Among 9 crystals of four elements, one is sought whose Debye temperature lies within 20.0 K of 698.0 K. The Debye temperature is obtained candidate by candidate from MACE-MPA-0 calculations in MACE 0.3.16. For all candidates the mean atomic mass is available in advance:

```
candidate         mean atomic mass (u)
TiNiPt2Si4 (Pm)                   76.1
MgZnSiO4 (Imma)                   26.0
CdSnTeSe (R3m)                   109.4
BiSbTe2S (Cm)                    123.6
Mg2ZnCd5O8 (Cm)                   50.3
Si2Ge2SnPb (Cm)                   87.9
Mg4HfGeO8 (P3m1)                  34.0
K2TaSbO6 (Fm-3m)                  47.7
Ga4Sb2AsP (Pm)                    78.5
```

Within crystals of four elements, earlier work shows that a lower Debye temperature is mostly found together with a higher mean atomic mass, and candidates are chosen accordingly.

The first calculation, for K2TaSbO6, yields 597.2 K. With the result below the target, Mg4HfGeO8 follows, having a mean atomic mass of 34.0 u, which is lower. Its result is 389.6 K. The result for Mg4HfGeO8 moved away from the target, against the rule of thumb, so the mean atomic mass evidently does not decide the matter alone. With the result below the target, MgZnSiO4 follows, having a mean atomic mass of 26.0 u, which is lower. Its result is 693.5 K. That result is within the tolerance, and this crystal is therefore the one sought.